Calculations with WC in SIESTA were used to find the pressure at which the lattice parameter c of BaMnSb2 (I4/mmm) came to 23.835 Å, to within 0.040 Å. Runs were available for 0, 1, 2, 3 and 4 GPa, and only for these.

The run at 1 GPa came first and yielded 23.598 Å. The value so far was too low. Because pressure usually shortens the lattice parameters, the next run used 0 GPa, which gave 23.844 Å. Since this met the target within the tolerance, the search was complete after two runs. By interpolating between the runs, the setting for exactly 23.835 Å was estimated at about 0.04 GPa.